# Adjusting the lattice parameter b of AlB3N4 (Imm2) by pressure

The question for AlB3N4 (Imm2) is at which pressure its lattice parameter b reaches 12.241 Å, within 0.050 Å. We answer it with r2SCAN+rVV10 calculations in the unnamed code. It is worth keeping in mind that the runs are limited to a fixed set of settings, namely 0, 1, 2 and 4 GPa.

A first calculation at 0 GPa yields 12.774 Å. As pressure usually shortens the lattice parameters, and the present value is too high, the search moves towards 1 GPa. With this setting we obtain 12.467 Å.

A linear estimate based on the last two runs places the target at roughly 1.7 GPa. At 2 GPa, the closest setting we can use, the result is 12.222 Å. This result is close enough to the target of 12.241 Å, and the search stops after three runs.